Calculations with revPBE in FLEUR are used to find, among 10 crystals of the WC type, one whose density of states near the Fermi level is 0.942 states/eV per atom within 0.070 states/eV per atom. Candidates are taken one at a time. The geometries were taken from an earlier relaxation with PBEsol.

Each candidate is listed below together with its mean atomic mass, which is already known.

```
candidate  mean atomic mass (u)
NbP                        61.9
NiPt                      126.9
HfN                        96.2
CoPd                       82.7
NiPd                       82.6
NbN                        53.5
TiRh                       75.4
AlNi                       42.8
MoN                        55.0
ErHf                      172.9
```

Among crystals of the WC type, a higher mean atomic mass has mostly gone with a higher density of states near the Fermi level in earlier results, and the choice of candidates is guided by this.

1. The first candidate is AlNi, with a density of states near the Fermi level of 0.379 states/eV per atom.
2. The value is too low. A crystal with a higher mean atomic mass is taken next, MoN (55.0 u), and gives 0.538 states/eV per atom.
3. Joining the last two results by a straight line gives a mean atomic mass of about 86.0 u for the target. CoPd, with 82.7 u, is the closest of those remaining and gives 0.987 states/eV per atom.

That is within the tolerance: CoPd gives 0.987 states/eV per atom, and three runs were needed in all.